### Search over thickness of a hydrogen-capped film with (110) faces for the target ionisation energy of SiC (zinc blende)

At what thickness of a hydrogen-capped film with (110) faces does the ionisation energy of SiC (zinc blende) reach 5.71 eV, within 0.01 eV? Calculations with HSE06@PBE in GPAW 26.7.0 were used to find out. The crystal structures were relaxed beforehand with PBE, a different method from the one used for the values here. Bear in mind that we can only look at 4.7, 7.8, 10.9 and 14 Å, since those are the settings for which runs can be done here.

The first run, at 10.9 Å, gives 5.67 eV. Too low so far, and one point is not enough to choose a direction. The second run, at 14 Å, gives 5.65 eV. That step took the value the wrong way. A run on the other side, at 7.8 Å, yields 5.71 eV. The search is finished: the result lies within the tolerance, reached in three runs.